The objective is to find, among 9 films that contain antimony, a crystal whose minimum direct gap is 1.50 eV within 0.09 eV. Each candidate is calculated separately with r2SCAN in the unnamed plane-wave code.

The candidates and their mean nearest-neighbour distance, as obtained in earlier calculations, are listed in the table below.

| candidate | crystal structure | film | mean nearest-neighbour distance (Å) |
|---|---|---|---|
| CaSb2O6(11-20) | P-31m | 5.3 Å | 1.95 |
| Al2GaInSbAs3(010) | Cm | 8.3 Å | 2.49 |
| Al4SbAsP2(11-20) | R3m | 8.1 Å | 2.39 |
| Ga2InB2Sb5(11-20) | R3m | 8.2 Å | 2.43 |
| Li2TaSbO6(11-20) | R-3 | 7.8 Å | 1.91 |
| InCdSbS(11-20) | R3m | 8.8 Å | 2.59 |
| AlIn4Sb5(010) | Cm | 6.9 Å | 2.77 |
| Ga2BiSb(11-20) | R3m | 11.2 Å | 2.67 |
| Al3Ga3Sb2As4(010) | Cm | 18.8 Å | 2.48 |

Previous results for films that contain antimony suggest that a larger mean nearest-neighbour distance is mostly accompanied by a smaller minimum direct gap. The next candidate is chosen on this basis.

Starting with CaSb2O6(11-20), the calculation yields a minimum direct gap of 2.87 eV.

Since the result exceeds the target, the next candidate should have a larger mean nearest-neighbour distance. This is Al4SbAsP2(11-20) (2.39 Å), which gives 1.50 eV.

This crystal matches the target of 1.50 eV within the tolerance. The search ends after two runs.